Target: minimum direct gap of GaCuSeS (Cc) equal to 1.04 eV, tolerance 0.06 eV. Variable: thickness of a film with (010) faces. Method: PBEsol. Program: GPAW. Runs are available only at the following settings: 3.8, 7.7, 11.5 and 15.4 Å.

Run 1, at 15.4 Å: 0.92 eV. First run: boundary setting, value too low. Consequently only one direction is open. The next run, with 7.7 Å, returns 1.24 eV. The target is bracketed by 7.7 Å and 15.4 Å. Run at 11.5 Å, in between: 1.07 eV. The search is terminated: the tolerance is satisfied after three runs.